Searching crystals that contain aluminium for a wanted formation energy

From 12 crystals that contain aluminium, find one with a formation energy of -0.357 eV/atom, to within 0.030 eV/atom. Candidates are calculated singly with PET-OMAD-S in UPET.

Known mean nearest-neighbour distances of the candidates, from earlier calculations, are listed below.

| candidate | structure | mean nearest-neighbour distance (Å) |
|---|---|---|
| AlGaAsP | Pm | 2.38 |
| Al2SbAs | P-4m2 | 2.53 |
| Al4SbAsP2 | P-42m | 2.44 |
| Al2InAsP2 | I-4m2 | 2.42 |
| Al3InSb2As2 | P-4m2 | 2.57 |
| AlIn4P5 | R3m | 2.49 |
| Al2In4Sb2AsP3 | Cm | 2.52 |
| Al3InN4 | Pmmm | 2.05 |
| Al12W | Im-3 | 2.71 |
| AlCu2Pt | Heusler | 2.56 |
| Al3Pt2 | P-3m1 | 2.51 |
| Al2GaInTe4 | I222 | 2.81 |

Guide for the choice: in earlier results for crystals that contain aluminium, the formation energy is mostly higher where the mean nearest-neighbour distance is larger.

1. For Al2GaInTe4, the first candidate, the calculation gives -0.208 eV/atom.
2. That is too high, so a crystal with a smaller mean nearest-neighbour distance comes next: Al12W, with a mean nearest-neighbour distance of 2.71 Å. It gives -0.062 eV/atom.
3. With Al12W, the result moved away from the target, which the rule of thumb did not predict. Mean nearest-neighbour distance is not everything, and the search continues. Since the value is too high, the search moves to a smaller mean nearest-neighbour distance. The choice is Al3Pt2 (2.51 Å), which gives -0.980 eV/atom.
4. Next comes Al3InSb2As2, whose mean nearest-neighbour distance of 2.57 Å is nearest to 2.65 Å, where a straight line through the last two results reaches the target. It gives -0.201 eV/atom.
5. By a linear estimate from the last two results, the target lies at a mean nearest-neighbour distance near 2.56 Å. Closest among the rest is AlCu2Pt, at 2.56 Å, which gives -0.367 eV/atom.

Match found. The search is complete after five runs.